**The elastic constant C44 of crystals of space group P-4m2 and the search for a given value**

Among 9 crystals of space group P-4m2, I looked for one with an elastic constant C44 of 45 GPa, within 3 GPa, calculating the elastic constant C44 with MACE-MPA-0 in MACE 0.3.16 for one candidate at a time. For each candidate, the volume per atom has been calculated previously and is given in the following table.

| candidate | volume per atom (Å³) |
|---|---|
| LiMg2In2Pd3 | 17.2 |
| Al2Ga2Sb3P | 27.4 |
| Al2CO | 11.3 |
| TaNb2Co8Mo | 12.6 |
| Fe3Cu3Sb2 | 14.2 |
| Ge2SnPb | 30.3 |
| ZnGeP2 | 20.6 |
| MnFeCo2Ni4 | 11.3 |
| Mg2SeS | 25.2 |

The search was guided by a trend seen in earlier results for crystals of space group P-4m2, namely that a larger volume per atom mostly comes with a lower elastic constant C44.

The first calculation, for Al2CO, gave 114 GPa. To bring the value down, the next crystal needed a larger volume per atom. I took Mg2SeS, with 25.2 Å³, and the result was 27 GPa. Joining the last two results by a straight line suggests a volume per atom of about 22.3 Å³. I took ZnGeP2 (20.6 Å³), the nearest of those left, and obtained 44 GPa. This is the crystal I was looking for, so the search ends here.